Here we search 13 aluminium-doped crystals that contain sulfur for one whose substitution energy comes to -0.34 eV within 0.06 eV. Calculations with MACE-MPA-0+D3(BJ) in MACE are run for one candidate at a time. Earlier calculations already give the change in volume per atom of each candidate, as listed in the following table.

<table>
<tr><th>candidate</th><th>crystal structure</th><th>defect</th><th>change in volume (%)</th></tr>
<tr><td>Cd4Hg2SeS5</td><td>P3m1</td><td>Al-doped, cell of 36 atoms</td><td>-1.34</td></tr>
<tr><td>Sb2TeSeS</td><td>P2/m</td><td>Al-doped, cell of 40 atoms</td><td>-1.23</td></tr>
<tr><td>ZrSnSe3S</td><td>P3m1</td><td>Al-doped, cell of 24 atoms</td><td>-1.23</td></tr>
<tr><td>FeAg2SnS4</td><td>Fmm2</td><td>Al-doped, cell of 32 atoms</td><td>-1.88</td></tr>
<tr><td>GaIn3Se2S2</td><td>P3m1</td><td>Al-doped, −3% biaxial strain in the (0001) plane, cell of 32 atoms</td><td>-0.05</td></tr>
<tr><td>Ti2Sn2SeS7</td><td>P3m1</td><td>Al-doped, cell of 36 atoms</td><td>-1.93</td></tr>
<tr><td>ZnHgTeS</td><td>Pmm2</td><td>Al-doped, cell of 32 atoms</td><td>0.68</td></tr>
<tr><td>GaIn3S4</td><td>P3m1</td><td>Al-doped, cell of 32 atoms</td><td>-0.97</td></tr>
<tr><td>GeSnS4</td><td>I4_1/a</td><td>Al-doped, cell of 60 atoms</td><td>-0.63</td></tr>
<tr><td>SnS2</td><td>CdI2 type</td><td>Al-doped, −1.6% biaxial strain in the (0001) plane, cell of 54 atoms</td><td>-0.30</td></tr>
<tr><td>Zn6SeS5</td><td>P3m1</td><td>Al-doped, cell of 36 atoms</td><td>-0.31</td></tr>
<tr><td>In5AgSe4S4</td><td>P-42m</td><td>Al-doped, cell of 28 atoms</td><td>-1.86</td></tr>
<tr><td>Hf2SnSe3S3</td><td>P3m1</td><td>Al-doped, cell of 36 atoms</td><td>-3.33</td></tr>
</table>

For aluminium-doped crystals that contain sulfur, earlier results show that the change in volume per atom and the substitution energy mostly rise together, so that a larger change in volume per atom goes with a higher substitution energy. We used this trend to pick the next candidate.

1. The first candidate is Al-doped In5AgSe4S4, and its substitution energy comes out as -0.85 eV.
2. That is too low. The next candidate should have a larger change in volume per atom, so we choose Al-doped GeSnS4, with -0.63 %, and obtain -1.39 eV.
3. The result for Al-doped GeSnS4 moved away from the target, against the rule of thumb. So the change in volume per atom is not all that counts, and we continue the search. We need to bring the value up, so the next crystal should have a larger change in volume per atom. We pick Al-doped ZnHgTeS (0.68 %) and get -0.01 eV.
4. The last two results define a straight line, which meets the target at a change in volume per atom of about 0.37 %. Of the remaining candidates, Al-doped GaIn3Se2S2 with -0.05 % is nearest to this, and it gives -0.20 eV.
5. A straight line through the last two results puts the target at a change in volume per atom of about -0.59 %. Of the candidates left, Al-doped Zn6SeS5 comes nearest, with -0.31 %, and it gives -0.30 eV.

This is the crystal we were looking for, so the search ends here after five runs.